### Effective electron mass among crystals of two elements

The aim is to identify, among 13 crystals of two elements, a crystal whose effective electron mass is 0.13 mₑ within 0.03 mₑ. Calculations with PBEsol in the unnamed code are performed on one candidate at a time. For each candidate the band gap is known from prior calculations, as set out below.

```
candidate        band gap (eV)
CdS (P6_3mc)             1.030
TiO2 (I4_1/amd)          2.108
SiO2 (P6_422)            5.544
Ga2Se3 (P6_122)          1.093
SnO2 (I4_1/amd)          1.534
GeO2 (Pbcn)              1.897
SiO2 (C222_1)            5.593
ZrO2 (I4_1/amd)          3.898
CO2 (P6_222)             6.271
GeF2 (Pnma)              3.732
Si7Ge5 (P3m1)            0.356
SnC (P3m1)               0.848
Al2O3 (R-3c)             6.030
```

The choice of candidates rests on earlier findings for crystals of two elements, according to which their band gaps and effective electron masses mostly increase together. For SnO2, the first candidate, the effective electron mass is found to be 0.22 mₑ. Since the value exceeds the target, the search turns to a crystal with a smaller band gap, namely CdS (1.030 eV). The result is 0.11 mₑ. The value lies within the tolerance of the target, and the crystal sought has been identified after two runs.